# A target mean nearest-neighbour distance among crystals of space group Amm2

This part records a search among 10 crystals of space group Amm2 for a mean nearest-neighbour distance of 2.055 Å, within 0.030 Å. Each candidate was calculated on its own with PET-OMAD-S in UPET.

The mean atomic mass of each candidate was already known. I list it below.

```
candidate   mean atomic mass (u)
Ba2SrTi3O9                    43
Zr2GaSb                       93
VWSi3Ge                       65
Ta2Nb3C5                      70
TaNbB2                        74
Si5Sn3                        62
Ca2GeSn                       68
Si5Ge3                        45
Si5Pb3                        95
ZrTi7N4                       40
```

Earlier results show that, among crystals of space group Amm2, a higher mean atomic mass mostly goes with a larger mean nearest-neighbour distance. This guided which candidate I tried next.

First I calculated TaNbB2 and got 2.137 Å.

That is too high, so I moved to a crystal with a lower mean atomic mass: Ca2GeSn, at 68 u. It gave 2.931 Å.

With Ca2GeSn the value moved away from the target, which the rule of thumb did not predict. The mean atomic mass is not the whole story, and I continued. Since the result was too high, the next candidate needed a lower mean atomic mass. I chose ZrTi7N4, with 40 u, and got 2.059 Å.

With this result within the tolerance, the search is over after three runs, and this is the crystal I was after.